The task is to find, among 16 crystals of the CsCl type, a crystal with a shear modulus of 42.1 GPa, to within 4.0 GPa. Each candidate is calculated separately with MACE-MPA-0 in MACE. The mean nearest-neighbour distance of each candidate has been calculated before. These results are collected below.

| candidate | mean nearest-neighbour distance (Å) |
|---|---|
| AlPd | 2.652 |
| YAg | 3.164 |
| YAu | 3.125 |
| CaY | 3.617 |
| ZnCu | 2.566 |
| TaNb | 2.874 |
| InPd | 2.851 |
| YCu | 3.027 |
| RbF | 2.991 |
| RuSi | 2.540 |
| MgRh | 2.714 |
| AlRu | 2.606 |
| MnNi | 2.541 |
| LiZr | 2.902 |
| HfPd | 2.881 |
| CuPd | 2.618 |

Among crystals of the CsCl type, a larger mean nearest-neighbour distance has mostly gone with a lower shear modulus in earlier results. This helps us decide which candidate to try.

The search opens with AlRu, whose shear modulus turns out to be 120.6 GPa. That is too high, so next we pick a crystal with a larger mean nearest-neighbour distance: YAg, at 3.164 Å. It gives 29.9 GPa. The last two results define a straight line. It reaches the target at a mean nearest-neighbour distance of roughly 3.089 Å, so we take YAu, with 3.125 Å. The result is 33.0 GPa. Too low. To bring the value up, we move to a smaller mean nearest-neighbour distance. The next candidate is RbF with 2.991 Å, and it gives 12.0 GPa. With RbF we moved away from the target, not toward it. The mean nearest-neighbour distance is a guide, not a rule, so the search continues. We are below the target, so the next crystal should have a smaller mean nearest-neighbour distance. AlPd fits, with 2.652 Å, and gives 41.1 GPa. That value is near enough to the target, and we stop here with this crystal.